### Adjusting shear strain between [0001] and [1-100] to reach a set mean nearest-neighbour distance for NbN (NiAs type)

For NbN (NiAs type), the shear strain between [0001] and [1-100] that gives a mean nearest-neighbour distance of 2.1632 Å, within 0.0020 Å, is sought here with PBEsol in the unnamed code. The accessible settings are limited to 0, +1.12, +2.25 and +3.38 %, and no intermediate values can be run.

Starting at 0 %, the result is 2.1939 Å. With the first run at the end of the available range and its result too high, all remaining candidates lie on one side. +2.25 % is tried next and gives 2.1732 Å. The last two runs, joined by a straight line, put the target near +3.3 %. +3.38 % is the closest available setting and gives 2.1634 Å. This meets the target of 2.1632 Å within the tolerance, and no further runs are needed after three runs.